# Strain along [100] under uniaxial stress and the mean nearest-neighbour distance of CoCu2Mo (Amm2)

The aim is to find the strain along [100] under uniaxial stress at which the mean nearest-neighbour distance of CoCu2Mo (Amm2) reaches 2.531 Å, within 0.001 Å. Calculations with PBE in VASP 6.6.1 are used to answer this. Calculations are available only at 0, +1, +2 and +3 %, so the question can be answered only for these settings.

For the first run, at 0 %, the value obtained is 2.539 Å.

Because the opening run at the extreme end of the range already produced a value above the target, the search could move in one direction only. At +2 % the result was 2.531 Å. This meets the target: at +2 % the value is 2.531 Å, close enough to 2.531 Å, after two runs in total.